### Finding the biaxial strain in the (111) plane at which BAs (zinc blende) reaches a wanted density

Using CP2K 2026.2 with PBE, we search for the biaxial strain in the (111) plane at which the density of BAs (zinc blende) equals 5.011 g/cm³, allowing 0.020 g/cm³. Runs can be performed at -2.4, -1.2, 0, +1.2 and +2.4 %, but not at any intermediate setting.

Our first run is at -1.2 % and gives 5.192 g/cm³. So far the value is too high. We know that stretching a crystal usually lowers its density, so the search continues with 0 % and obtains 5.080 g/cm³. Fitting a straight line to the last two runs gives about +0.7 %. Running at +1.2 %, the nearest setting, yields 4.973 g/cm³. The target of 5.011 g/cm³ lies between the results for 0 % and +1.2 %, which are neighbouring settings, but neither is within the tolerance. The closest is +1.2 %, with 4.973 g/cm³. A straight line between the two results reaches the target at about +0.8 %.